A crystal with a chosen change in volume per atom from among point defects in crystals that contain tin

This section follows a search among 11 point defects in crystals that contain tin for a change in volume per atom of 1.77 %, within 0.20 %, in which the candidates are calculated one at a time with PBE+D3(BJ) in GPAW.

The table below gives the distance to the site's neighbours of every candidate, taken from earlier calculations.

```
candidate  crystal structure                                          defect  mean distance to neighbours (Å)
ZrSn2S6                P-3m1                      Ta-doped, cell of 36 atoms                           2.4876
Sn3Se4S2                P3m1                      Sb-doped, cell of 36 atoms                           2.7513
Sn2Se3S                 P3m1                       P-doped, cell of 24 atoms                           2.6419
Sn3SeS5                 P3m1                      Te-doped, cell of 36 atoms                           2.8588
SnO                   Pmn2_1  25% F, −0.5% biaxial strain in the (010) plane                           2.4087
NbSnS4                 P-3m1                      Ga-doped, cell of 24 atoms                           2.4543
ZrHf2SnS8               P2/m                      Bi-doped, cell of 24 atoms                           2.6919
BaSnF4                P4/nmm                      Bi-doped, cell of 24 atoms                           2.3324
HfSn2SeS5               P3m1                      Sb-doped, cell of 36 atoms                           2.9609
HfSnS4                  P3m1                                           25% P                           2.6874
SnTeS                   P3m1                                        8.33% Ga                           2.8599
```

For point defects in crystals that contain tin, earlier results suggest a simple guide: a larger distance to the site's neighbours usually comes with a larger change in volume per atom. The choice of candidates follows this rule.

We begin with Ta-doped ZrSn2S6, for which the calculation gives -1.55 %. As the last result is too low, we move to Te-doped Sn3SeS5, whose distance to the site's neighbours is larger at 2.8588 Å, and obtain 1.90 %. This is the crystal that was sought, and the search ends here.